Finding the pressure that gives GaAs (zinc blende) its wanted minimum direct gap

Calculations with r2SCAN+rVV10 in VASP tell us at which pressure the minimum direct gap of GaAs (zinc blende) equals 1.6 eV within 0.1 eV. The available runs use 0, 2, 4 and 6 GPa, and nothing lies in between.

A first run at 0 GPa returns 1.0 eV. The search starts at the end of the available range, but the value there is too low. As a result, every remaining candidate lies on one side, and 4 GPa comes next. It yields 1.4 eV. A linear estimate from the last two runs puts the target near 6.0 GPa. We run the nearest available setting, 6 GPa, and obtain 1.6 eV. This meets the target of 1.6 eV within the tolerance, after three runs in total.

The next table sums up the runs in the order in which the text describes them.

| pressure (GPa) | minimum direct gap (eV) |
|---|---|
| 0 | 1.0 |
| 4 | 1.4 |
| 6 | 1.6 |